Finding the pressure that gives Sr2MgTeO6 (P4/mmm) the lattice parameter a we want

We want the pressure at which the lattice parameter a of Sr2MgTeO6 (P4/mmm) reaches 3.9717 Å, within 0.0030 Å, and we find it with SevenNet-0 calculations in SevenNet 0.13.0. The runs are limited to 0, 2, 4 and 6 GPa, and nothing in between.

The first run, at 0 GPa, gives 3.9980 Å. Right now we are too high. Here the physics helps: pressure usually shortens the lattice parameters. That points us to 4 GPa, which gives 3.9659 Å. Since 0 GPa and 4 GPa bracket the target, we go to 2 GPa, between the two, and get 3.9815 Å. Here the search runs out of settings. 3.9717 Å sits between what 2 GPa and 4 GPa give, and those two are neighbours, but each falls outside the tolerance. The best we have is 4 GPa at 3.9659 Å. A straight line between their results crosses 3.9717 Å near 3.3 GPa.